## Reaching a chosen volume per atom in MgB2 (P6/mmm) by adjusting strain along [11-20] under uniaxial stress

We want to find the strain along [11-20] under uniaxial stress at which MgB2 (P6/mmm) attains a volume per atom of 9.38 Å³, to within 0.01 Å³. This is done with a series of calculations using PBEsol in the unnamed plane-wave code. The calculations, however, can only be carried out at -1.5, -1, -0.5 and 0 %, and at no other settings.

Starting at 0 %, we obtain 9.48 Å³.

The result up to this point is too high. It is known that stretching a crystal usually gives it more volume, so the setting has to be shifted accordingly, and with -0.5 % the calculation gives 9.45 Å³.

If the last two results are joined by a straight line, the target falls at about -1.67 %. The closest setting on offer is -1.5 %, which gives 9.38 Å³.

This lies within the tolerance of the target, so the search ends here.